# Finding the strain along [1-100] under uniaxial stress that gives Ga6InN7 (R3m) a desired volume per atom

We ask at which strain along [1-100] under uniaxial stress the volume per atom of Ga6InN7 (R3m) reaches 11.95 Å³, within 0.01 Å³, and answer this with r2SCAN calculations in VASP. Runs are available at -1.5, -1, -0.5 and 0 % and at no other settings.

The first run, at 0 %, gives 12.01 Å³.

The value so far is too high. Since stretching a crystal usually gives it more volume, the next run moved to -0.5 %, which gave 11.98 Å³.

Following a straight line through the two most recent runs, we expect the target around -1.00 %. At -1 %, the nearest available setting, we obtain 11.95 Å³.

This meets the target of 11.95 Å³ within the tolerance, which concludes the search.

All of the runs described above are summarised in the following table, in chronological order.

\begin{tabular}{lr}
\hline
strain (\%) & volume per atom (Å³) \\
\hline
0 & 12.01 \\
-0.5 & 11.98 \\
-1 & 11.95 \\
\hline
\end{tabular}